### Finding a crystal with a chosen band gap among crystals that contain indium

Which of 11 crystals that contain indium has a band gap of 0.7 eV, within 0.1 eV? To answer this, the band gap is calculated for one candidate at a time with LAK in VASP. The structures used had previously been relaxed with r2SCAN.

The search is guided by the mean atomic mass, known for all candidates and given below.

```
candidate   structure  mean atomic mass (u)
AlIn5As4N2       Pmm2                 77.40
In2NiAgAu        P3m1                118.63
MgInAsSe          R3m                 73.25
ScAlIn2N4       I-4m2                 44.70
InP3             R-3m                 51.94
GaIn6As2P5       I4mm                 75.95
GaIn2Sb3         Imm2                110.77
InS              Pnnm                 73.44
Sc4InN5          I4/m                 36.47
GaIn3S4         I-42m                 67.80
In6Au2Sn        P-3m1                133.51
```

Among crystals that contain indium, a higher mean atomic mass has mostly gone with a smaller band gap in earlier results, and the choice of candidates is guided by this.

1. The search starts with Sc4InN5, which gives 1.5 eV.
2. The result is above the target, which points to a crystal with a higher mean atomic mass. GaIn3S4, whose mean atomic mass is 67.80 u, gives 0.6 eV.

The crystal sought has therefore been found, after two runs.